The bulk modulus of crystals that contain lead and the choice of a crystal

Here the search runs over 9 crystals that contain lead. The aim is a bulk modulus of 154.33 GPa, within 4.00 GPa, and each candidate is calculated separately with PBE in VASP. Earlier calculations give the formation energy of every candidate. These values are collected in the following table.

| candidate | formation energy (eV/atom) |
|---|---|
| MoPb2 (P6_222) | 0.72 |
| Si5Pb (P3m1) | 0.25 |
| Fe2SnPbO6 (R3) | -1.27 |
| Ge2PbS3 (P-3m1) | -0.29 |
| PbAs2O6 (P-31m) | -1.28 |
| MgPbTeSe (R3m) | -0.72 |
| SnPb4Se5 (I4/mmm) | -0.54 |
| PbTiO3 (cubic perovskite) | -2.30 |
| TlPbI3 (cubic perovskite) | -0.64 |

The choice is guided by what earlier results show for crystals that contain lead: a higher formation energy usually comes with a lower bulk modulus. First we calculate Si5Pb, which gives 66.03 GPa. To bring the value up, we move to a lower formation energy and take PbAs2O6, at -1.28 eV/atom. The calculation gives 112.38 GPa. The result lies below the target. We therefore turn to a crystal with a lower formation energy, namely PbTiO3 (-2.30 eV/atom), and obtain 172.46 GPa. At this point the search ends without a match. The results so far, together with the rule that guided the search, indicate that the crystal we want should have a formation energy between -2.30 eV/atom and -1.28 eV/atom. None of the untried candidates falls in that range. The closest result came from PbTiO3, at 172.46 GPa.